Using Quantum ESPRESSO with WC, candidates from 10 crystals that contain indium are calculated one by one until the band gap matches 2.5 eV within 0.1 eV. Structures were not relaxed with the method used here but earlier, with PBEsol.

The mean atomic mass of each candidate is already known and is listed below:

```
candidate    structure  mean atomic mass (u)
AlInAs2            R3m                 72.91
In3As2P           Imm2                 87.55
In2IBr            Amm2                109.11
ScAl2InS6           R3                 40.61
In5Cu3Sn3Sb       Amm2                103.55
ScAl2InO6           R3                 30.97
MgZnIn4O8        F-43m                 48.35
ScAl2InSe6          R3                 68.76
AlGa2InO6           R3                 37.72
NaInS2            R-3m                 50.48
```

The choice is guided by earlier results for crystals that contain indium, where a smaller band gap is mostly found together with a higher mean atomic mass.

1. The search begins with MgZnIn4O8, whose band gap is 1.5 eV.
2. That is too low, so the next candidate should have a lower mean atomic mass: ScAl2InO6, with 30.97 u. It gives 3.7 eV.
3. The last two results, joined by a straight line, point to a mean atomic mass of about 40.45 u. Of those left, ScAl2InS6 with 40.61 u is nearest. It yields 1.9 eV.
4. A straight line through the last two results puts the target at a mean atomic mass of about 37.40 u. Among the candidates left, AlGa2InO6 comes nearest (37.72 u), and it gives 2.6 eV.

The search among the candidates therefore ends with this crystal, whose result lies within the tolerance.